At what pressure does the volume per atom of FeNiPt2 (P4/mmm) come to 13.65 Å³, within 0.01 Å³? Calculations with PBE in VASP will settle this. The calculations are limited to a fixed set of settings, namely 0, 1.5, 3 and 4.5 GPa, and no values in between are available.

At 0 GPa, the starting point, the result is 13.75 Å³.

The value so far is too high. Since pressure lowers the volume per atom, the next setting should lie on the side this indicates, and so we take 1.5 GPa, which gives 13.65 Å³. The result is close enough to the target of 13.65 Å³, and no further runs are needed.